### The band gap of films with (10-10) faces that contain sulfur: a targeted search

The question is which of 8 films with (10-10) faces that contain sulfur has a band gap of 1.610 eV, within 0.060 eV. We calculate the band gap for one candidate at a time, with PBEsol in the unnamed code. For each candidate, the mean nearest-neighbour distance is known from previous calculations, as listed here.

| candidate | crystal structure | film | mean nearest-neighbour distance (Å) |
|---|---|---|---|
| Sn3Te2S(10-10) | P-3m1 | 11.2 Å | 2.89 |
| Ge2TeS(10-10) | – | 7 Å, S at the surface | 2.67 |
| LuS(10-10) | NiAs type | 12.5 Å | 2.66 |
| Al2S3(10-10) | R-3c | 3.5 Å | 2.28 |
| Mg2SnS3(10-10) | P-3m1 | 13.1 Å | 2.50 |
| PbSnS2(10-10) | R-3m | 7.1 Å | 2.66 |
| ZrS(10-10) | NiAs type | 8.7 Å | 2.54 |
| ZnHgS2(10-10) | P6_3mc | 10.2 Å | 2.33 |

The choice is guided by earlier results for films with (10-10) faces that contain sulfur. In those, crystals with a larger mean nearest-neighbour distance mostly show a smaller band gap. The first candidate is Al2S3(10-10). Its band gap comes out as 2.890 eV. We are above the target and go to a larger mean nearest-neighbour distance: the calculation for ZrS(10-10), with a mean nearest-neighbour distance of 2.54 Å, yields 0.000 eV. A straight line through the two latest points gives a mean nearest-neighbour distance of about 2.40 Å. The nearest candidate left is ZnHgS2(10-10) (2.33 Å), which gives 0.727 eV. After three runs, the search comes to an end without finding the crystal. With a target of 1.610 eV, the results and the guiding rule narrow the mean nearest-neighbour distance to the range from 2.28 Å to 2.33 Å. None of the candidates not yet computed lies inside it. The result closest to the target was that of ZnHgS2(10-10), at 0.727 eV.